Runs with PBEsol in Quantum ESPRESSO determine at which strain along [0001] under uniaxial stress the maximum zone-centre phonon frequency without LO shift of Al2AsP (R3m) comes to 411.46 cm⁻¹, within 0.50 cm⁻¹. Runs can be made at -0.5, 0, +0.5 and +1 % and at no other settings.

A first run at 0 % gives 417.25 cm⁻¹. Too high, and the direction is not yet known. A probe at +1 % gives 411.16 cm⁻¹. The result meets the target of 411.46 cm⁻¹ within tolerance, so the search stops here, after two runs. An interpolation between runs gives about +0.951 % for exactly 411.46 cm⁻¹.